## Matching a desired effective hole mass within a set of crystals that contain zinc

Among 8 crystals that contain zinc, I looked for one with an effective hole mass of 0.8 mₑ within 0.1 mₑ, calculating the effective hole mass with LDA in VASP 6.6.1 for one candidate at a time. Earlier calculations provide the minimum direct gap for each of the candidates. These values are collected in the table below.

| candidate | minimum direct gap (eV) |
|---|---|
| Ca5ZnO6 (P-3m1) | 3.56 |
| Mg2ZnO3 (P-3m1) | 3.43 |
| Zn3SnO4 (C2/m) | 1.41 |
| ZnCd2Te2Se (Imm2) | 0.54 |
| MgZn3Hg2Se6 (P31m) | 0.49 |
| MgZn2O3 (I4/mmm) | 3.00 |
| MgZn3Be2Se6 (P31m) | 2.07 |
| ZnS (P6_3mc) | 2.17 |

Within crystals that contain zinc, earlier calculations show that the effective hole mass mostly rises together with the minimum direct gap, such that a larger minimum direct gap means a larger effective hole mass. The search followed this trend.

The search opened with MgZn3Be2Se6, which yielded 0.4 mₑ. The result lies below the target, which calls for a larger minimum direct gap. I took Mg2ZnO3, at 3.43 eV, and its calculation gave 1.1 mₑ. Drawing a straight line through the two most recent points, I expect the target at a minimum direct gap of roughly 2.85 eV. I therefore calculated MgZn2O3, whose minimum direct gap of 3.00 eV is the closest left, and obtained 0.8 mₑ. This crystal is therefore the one I was looking for.